The aim is to find the biaxial strain in the (010) plane at which the minimum direct gap of In4AsP3 (Cm) reaches 0.318 eV, within 0.004 eV. This is determined by calculations with PBEsol in VASP 6.6.1. Results may be obtained at -1, -0.5, 0 and +0.5 %, but not at intermediate or other settings.

Starting at 0 %, the calculation gives 0.282 eV.

The result falls short of the target, but one run does not indicate the direction of change. A second run at −0.5 % gives 0.320 eV.

This satisfies the tolerance. In total the search comprised two runs.